Screening of crystals of space group P-4m2 for a target band gap

The question addressed is which of 14 crystals of space group P-4m2 has a band gap of 2.3 eV, within 0.1 eV. The band gap is calculated one candidate at a time with mBJ in VASP 6.6.1. Prior to these calculations, all structures were relaxed with r2SCAN. Each candidate is listed below with its mean atomic mass, which was known beforehand.

```
candidate    mean atomic mass (u)
Zr3HfO8                     48.35
Ti2CoIrSb2                  98.40
AlGaIn2Sb4                 101.67
Al3CuAs2Se2                 56.53
ScNbO4                      33.64
In2SbAs                    106.58
LaNbO4                      49.30
AlGaIn2P4                   56.28
TaAsO4                      53.31
In2SbP                      95.59
YNbO4                       40.97
AlGaIn2As4                  78.25
Cd2TeSe                    107.85
GaInSb2                    107.02
```

For crystals of space group P-4m2, it is known from earlier results that a higher mean atomic mass mostly goes with a smaller band gap. Candidates are chosen with this in mind. A first calculation was made for In2SbP, giving 0.4 eV. Since the result was too low, TaAsO4 was chosen next for its lower mean atomic mass of 53.31 u. A value of 1.3 eV was obtained. To bring the result up, a candidate with a lower mean atomic mass is needed. The next calculation is for ScNbO4, with a mean atomic mass of 33.64 u, and gives 2.8 eV. The linear estimate based on the last two results is a mean atomic mass of about 40.20 u. Since YNbO4, with 40.97 u, comes nearest among the remaining candidates, it was chosen, and 2.7 eV was found. The last result lies above the target, which points to a crystal with a higher mean atomic mass. LaNbO4, at 49.30 u, produces 2.3 eV. Since this crystal meets the target, it is taken as the result of the search, which required five runs.